I looked for the pressure at which YC2 (I4/mmm) has a lattice parameter c of 6.187 Å, allowing 0.006 Å either way, and used r2SCAN+SOC in the unnamed code for every run. The settings are limited to 0, 3, 6 and 12 GPa, so any run has to use one of them.

I began with a run at 12 GPa and got 6.073 Å.
The value so far is too low. Since pressure usually shortens the lattice parameters, I moved to 3 GPa, which gave 6.154 Å.
A linear estimate from the last two runs points to about -0.7 GPa. I used 0 GPa, the closest available setting, and it gave 6.185 Å.
Since this lies within the tolerance, no further runs were needed. The search took three runs in total.